Calculations with PBEsol in GPAW determine the biaxial strain in the (0001) plane at which ZnSiO3 (R32) has a mean nearest-neighbour distance of 1.8382 Å, to within 0.0005 Å. Runs are available only at -1.5, -1, -0.5 and 0 %.

The search begins at 0 %, with a result of 1.8422 Å.

The result so far is too high, and stretching a crystal usually moves its atoms apart. This points to -1 %, which gives 1.8348 Å.

The last two runs, joined by a straight line, put the target near -0.54 %. The run at -0.5 %, the closest setting available, gives 1.8384 Å.

The target was 1.8382 Å. This result is within tolerance, and the search stops here.